## Finding a crystal with a chosen minimum optical phonon frequency among crystals of space group P-62m

Our goal is a crystal with a minimum optical phonon frequency of 53 cm⁻¹, within 4 cm⁻¹, chosen from 11 crystals of space group P-62m. The calculations use PET-OMat-S in UPET, and we run them for one candidate at a time.

For each candidate, the bulk modulus is already known from earlier calculations. The table that follows lists them.

```
candidate	bulk modulus (GPa)
TiCrB	203.23
PdPtSi	188.80
GaPd2	143.33
Ti6Sn2B	115.33
ThPtPb	106.85
MnFeSb	98.95
ZrRuC	229.28
SrLiP	43.16
Hf6Sn2B	116.72
Ti3W3SiGe2	189.94
Zr6Sn2B	110.12
```

Earlier calculations on crystals of space group P-62m show a trend that guides our choice: crystals of this kind with a higher bulk modulus mostly have a higher minimum optical phonon frequency. The first candidate is GaPd2. Its minimum optical phonon frequency comes out as 70 cm⁻¹. Since the value exceeds the target, the next candidate should have a lower bulk modulus. The calculation for Hf6Sn2B, whose bulk modulus is 116.72 GPa, gives 75 cm⁻¹. The result for Hf6Sn2B does not follow the rule of thumb and moves away from the target. So we should not rely on the bulk modulus alone. The search continues. To bring the value down, a crystal with a lower bulk modulus is needed. MnFeSb, with a bulk modulus of 98.95 GPa, gives 53 cm⁻¹. That is within the tolerance, which means we have found the crystal we wanted.